Pressure required for a target change in volume per atom in W5Mo3 (P2)

The target is a change in volume per atom of −2.4 % for W5Mo3 (P2), within 0.2 %, and the setting to be found is the pressure. All runs use r2SCAN in VASP. Runs are possible at 4, 8, 12 and 16 GPa and at no other setting.

Starting at 12 GPa, the calculation gives −3.6 %.

The result is too low. To see which way to move, a second run is made at 4 GPa, giving −1.3 %.

Drawing a straight line through the last two results gives about 7.8 GPa for the target. The closest setting that can be run is 8 GPa. It gives −2.5 %.

At 8 GPa, the result is −2.5 %, which meets the target. The search took three runs.